For GaInSe2 (single layer), we look for the biaxial strain in its plane that gives a band gap of 2.438 eV within 0.020 eV. The band gap is calculated with HSE06+D3(BJ), using VASP. All structures had first been relaxed with PBEsol. The properties were then calculated with another method. Only the following settings can be used in a run: -0.75, 0, +0.75 and +1.5 %.

Run 1 is at 0 % and gives 2.596 eV. The result is too high, and one point does not give a direction. A second run at +1.5 % gives 2.272 eV. A linear estimate from the last two runs puts the target near +0.73 %. We use the closest available setting, +0.75 %. It gives 2.433 eV. This is within the tolerance, so the search ends.